# Finding the strain along [0001] under uniaxial stress that gives Si2GeC (P3m1) a chosen density

Let's find the strain along [0001] under uniaxial stress at which the density of Si2GeC (P3m1) hits 3.876 g/cm³, within 0.004 g/cm³. We use VASP with r2SCAN for each run. The settings we can run are -3.6, -2.4, -1.2 and 0 %, and those are the only ones available to us.

First we try 0 %. The result is 3.844 g/cm³. The result is too low. It helps to recall that stretching a crystal usually lowers its density. Following that, we try −2.4 %, which gives 3.901 g/cm³. A straight line through the two most recent points crosses the target at about −1.3 %. Running at the nearest setting, −1.2 %, gives 3.873 g/cm³. This is close enough to 3.876 g/cm³, and we can stop after three runs.